### Finding the shear strain between [001] and [110] that gives Ge (diamond) the wanted maximum zone-centre phonon frequency without LO shift

The question for this entry: at which shear strain between [001] and [110] does the maximum zone-centre phonon frequency without LO shift of Ge (diamond) reach 336.2 cm⁻¹, within 0.4 cm⁻¹? We answer it with Tersoff calculations in LAMMPS 22 Jul 2025. Only 0, +1.5, +3 and +4.5 % are available as settings for a run.

We start at 0 % and get 330.0 cm⁻¹. Because the first run already used an extreme setting and its value was too low, the search can only move in one direction. We tried +1.5 % next, which gives 333.1 cm⁻¹.

Fitting a straight line to the last two runs gives an estimate of about +3.0 %. We take +3 %, as close as we can get, and obtain 335.9 cm⁻¹. That is within the tolerance, so the search ends here.